Problem: find the pressure for which the Fermi velocity of Ga2TeS (P4/mmm) equals 9.44 ×10⁵ m/s within a tolerance of 0.02 ×10⁵ m/s. Calculations use PBE in FLEUR. Before the calculations, each structure was relaxed using PBEsol. Consider only 0, 1, 2 and 4 GPa, since runs at any other setting are not possible here.

A first calculation at 0 GPa gives 9.35 ×10⁵ m/s. The first value is too low, and it was obtained at an end of the range. Only one direction is left. Setting 2 GPa gives 9.54 ×10⁵ m/s. A linear estimate based on the last two runs gives about 0.9 GPa. At 1 GPa, the nearest available setting, the result is 9.45 ×10⁵ m/s. This lies within the tolerance, and the search ends.